Selecting among crystals that contain niobium by shear modulus

The question is which of 16 crystals that contain niobium has a shear modulus of 51.8 GPa, within 3.0 GPa. The shear modulus is calculated with MACE-MPA-0 in MACE 0.3.16, for one candidate at a time. The following table collects known values. It lists the volume per atom of each candidate, as found in earlier calculations.

```
candidate      structure  volume per atom (Å³)
ZrNbSiGe            Pmmm                 17.45
TaNbCo8Mo2          P3m1                 12.51
ScNbGa2             Pmmm                 17.32
Ta2Nb3VN6             P3                 11.12
LaNbO4              P2/c                 14.14
La3YTa2Nb2O16         C2                 13.82
CaLa2NbO6         P2_1/c                 14.44
Ta3Nb3C5N             Pm                 12.05
Cs2TaNbO6          Fm-3m                 14.44
La2TaNbO8             C2                 14.20
Nb6WC2N5            P3m1                 10.98
NbAl              P4/mmm                 16.87
NbCoIrRu            Pmmm                 14.12
Ti2Nb5              C2/m                 17.95
Nb5SbO6           I4/mmm                 13.53
Ta2NbMoC4           Cmm2                 11.35
```

Earlier work on crystals that contain niobium gives a rule. A larger volume per atom mostly means a lower shear modulus. The search follows this rule.

The first calculation is for Nb6WC2N5. Its shear modulus is 118.7 GPa. The value is too high. So the search moves to a larger volume per atom. The next candidate is NbAl (16.87 Å³), which gives 44.9 GPa. The result is too low. The next candidate is CaLa2NbO6, with a smaller volume per atom of 14.44 Å³. It gives 44.1 GPa. The result for CaLa2NbO6 goes the wrong way. The volume per atom is therefore not the only factor. The search continues. With the result below the target, the search moved to La3YTa2Nb2O16, whose volume per atom is smaller at 13.82 Å³, and obtained 50.6 GPa. This is the crystal that was looked for. The search ends here.